# Selecting from crystals that contain zinc by band gap

Calculations with PBEsol in Quantum ESPRESSO, done for one candidate at a time, are used to find which of 8 crystals that contain zinc has a band gap of 1.224 eV, within 0.070 eV. Structural relaxation preceded the calculations and was done with PBE. Below, each candidate appears with its known mean atomic mass.

```
candidate     structure  mean atomic mass (u)
ZnGeN2              R3m                  41.5
Zn3Au              R-3m                  98.3
ZnBe2Cd3Se5S       P3m1                  70.6
Zn4NiCu          P6/mmm                  64.0
Mg3ZnO4            R-3m                  25.3
ZnSnN2              R3m                  53.0
MgZn2SeS2         I-4m2                  49.7
CaZnCr4S8         F-43m                  40.7
```

Among crystals that contain zinc, a higher mean atomic mass has mostly gone with a smaller band gap in earlier results, and the search uses this as a guide. For Zn3Au, the first candidate, the result is 0.000 eV. Too low. Moving to a lower mean atomic mass, the next choice is Zn4NiCu (64.0 u), which yields 0.000 eV. This is too low, so a crystal with a lower mean atomic mass comes next: CaZnCr4S8, whose mean atomic mass is 40.7 u. It gives 0.861 eV. The last two results, joined by a straight line, point to a mean atomic mass of about 30.9 u. Taking Mg3ZnO4 (25.3 u), the closest remaining, gives 3.074 eV. No untried candidate has a mean atomic mass between 25.3 u and 40.7 u, which is where the results and the search rule place the wanted crystal. The search therefore stops here. Of the crystals computed, CaZnCr4S8 came closest, with 0.861 eV.